**Finding the pressure that gives Li4NbO4 (I4/m) the wanted volume per atom**

For Li4NbO4 (I4/m) I looked for the pressure that gives a volume per atom of 10.10 Å³, accepting a deviation of up to 0.07 Å³. The calculations were done with PBEsol in Quantum ESPRESSO. The settings open to me are 0, 4, 8, 12 and 16 GPa. Nothing in between can be run.

My first setting was 0 GPa, which gives 10.54 Å³.
Status: the value is too high. From physics, pressure lowers the volume per atom. I therefore ran 4 GPa next, which returned 10.06 Å³.
This is close enough to the target of 10.10 Å³, and the search ends after two runs.
If I interpolate between the runs, 10.10 Å³ itself would fall at about 3.67 GPa.